Ni3Ag3Sn2 (Pm): choosing the strain along [100] under uniaxial stress to reach a given transverse strain

I searched for the strain along [100] under uniaxial stress at which the calculated transverse strain of Ni3Ag3Sn2 (Pm) equals -0.50 % within 0.05 %. All runs used PET-OMat-S in UPET. Only a fixed set of settings could be run, namely -1.6, -0.8, +0.8 and +1.6 %.

At +0.8 %, the first calculation yielded -0.28 %. The last result was too high, and because a crystal that is stretched in one direction usually shrinks across it, the following run used +1.6 %. It returned -0.52 %. With this value inside the tolerance, I ended the search, having made two runs.